To find the biaxial strain in the (100) plane that brings the density of SiGe9 (Imm2) to 5.074 g/cm³ (within 0.006 g/cm³), I ran a series of PBEsol calculations in GPAW. My runs are limited to -1.5, -1, -0.5 and 0 %, with nothing in between.

First I tried 0 %. That gives 4.997 g/cm³. The result so far is too low, and stretching a crystal usually lowers its density. That points to −0.5 %, and the run there gave 5.035 g/cm³. Linearly, the last two runs point to about −1.01 %. I used −1 %, the nearest available setting, which comes out at 5.072 g/cm³. That meets the target within the tolerance, after three runs.

If it helps, all the runs mentioned above are collected below, oldest first.

\begin{tabular}{lr}
\hline
strain (\%) & density (g/cm³) \\
\hline
0 & 4.997 \\
-0.5 & 5.035 \\
-1 & 5.072 \\
\hline
\end{tabular}